The target is a volume per atom of 16.80 Å³, within 0.50 Å³. There are 12 crystals that contain lithium to choose from. Candidates are calculated one by one, using SCAN+rVV10 in VASP 6.6.1.

The table lists the mean atomic mass of each candidate. These values are already known.

| candidate | mean atomic mass (u) |
|---|---|
| Li4AlGaRh2 (P-4m2) | 41 |
| LiAlO2 (I4_1/amd) | 16 |
| LiNbSe3 (R3c) | 67 |
| Li2CuPS4 (I-4) | 30 |
| Li2GaRh (F-43m) | 47 |
| LiTaSe3 (R3c) | 85 |
| Li2HfF6 (P-31m) | 34 |
| Li2MgSiSe3S (Cm) | 42 |
| LiScO2 (I4_1/amd) | 21 |
| Li8Al3GaRh4 (P-43m) | 39 |
| LiO (P4_2/mmc) | 11 |
| Li2AlRh (F-43m) | 36 |

Earlier results cover crystals that contain lithium. In them, the volume per atom is mostly larger where the mean atomic mass is higher. This helps decide which candidate to try. Start with LiAlO2. The calculation gives 7.67 Å³. The value is too low. The next crystal, Li2GaRh, has a higher mean atomic mass: 47 u. It gives 12.81 Å³. Use a straight line through the two latest results. It suggests a mean atomic mass of about 71 u. The nearest candidate left is LiNbSe3, at 67 u. It gives 22.06 Å³. The search ends here without a match. The results so far and the guiding rule place the wanted mean atomic mass between 47 u and 67 u. No untried candidate falls in that range. The closest result came from Li2GaRh, with 12.81 Å³.